The lattice parameter a of LaScAl2O6 (P4/mmm) is to be brought to 3.701 Å, within 0.002 Å, by varying the pressure. Each run is an r2SCAN calculation in VASP. The accessible settings are limited to 0, 3, 6 and 9 GPa.

The first run, at 3 GPa, gives 3.685 Å. The result so far is too low. As pressure usually shortens the lattice parameters, the search moves to 0 GPa, which yields 3.702 Å.

The result is close enough to 3.701 Å, and the search is complete after two runs. By interpolation, the setting for exactly 3.701 Å is about 0.18 GPa.